## SiC (zinc blende): adjusting thickness of a hydrogen-capped film with (110) faces to obtain a required band gap

For SiC (zinc blende), the question is which thickness of a hydrogen-capped film with (110) faces yields a band gap of 3.12 eV, within 0.03 eV. The answer is sought through r2SCAN+D3(BJ) calculations performed with GPAW 26.7.0. The crystal structures had been relaxed beforehand with PBEsol. The runs were restricted to 4.6, 6.2, 7.7 and 9.2 Å, and no other settings can be evaluated.

The first run, at 6.2 Å, gives 2.88 eV. This is too low. As a single run does not show which direction to take, a second run is made at 7.7 Å. It gives 2.46 eV.

The previous step having gone the wrong way, the run at 4.6 Å, on the opposite side, follows. It returns 3.11 eV. This meets the target within the tolerance. The search concludes after three runs.